At which share of As replaced by P does the mean nearest-neighbour distance of InAs (zinc blende) reach 2.5808 Å, to within 0.0050 Å? We answer this with PBE calculations in VASP. We can run the calculations at 0, 25, 50, 75 and 100 %, and at no other settings.

Our first run is at 50 %. It yields 2.6160 Å. The value is above the target. Since one run gives no direction, we try 0 % next, which gives 2.6805 Å. A linear estimate from the last two runs puts the target near 77 %. We run at 75 %, the closest setting available, and get 2.5974 Å. A straight line through the two latest results hits the target at about 90 %. The closest setting is 100 %, with a result of 2.5801 Å. That is close enough to the target of 2.5808 Å, and the search stops.